Finding the pressure that gives HgPSe2 (R-3m) a chosen Fermi velocity

At which pressure does the Fermi velocity of HgPSe2 (R-3m) come to 7.05 ×10⁵ m/s, within 0.01 ×10⁵ m/s? We determine this with PBE in GPAW. Calculations are possible at 0, 0.5, 1 and 1.5 GPa and at no intermediate or further settings.

We start at 0 GPa and obtain 6.91 ×10⁵ m/s. A first result below the target at the outermost setting leaves only one direction open. The search therefore turns to 0.5 GPa and finds 6.98 ×10⁵ m/s. From a linear estimate through the last two runs, the target lies at about 1.00 GPa. The closest setting we can use is 1 GPa, which gives 7.05 ×10⁵ m/s. The result meets the target within the tolerance, and the search stops after three runs.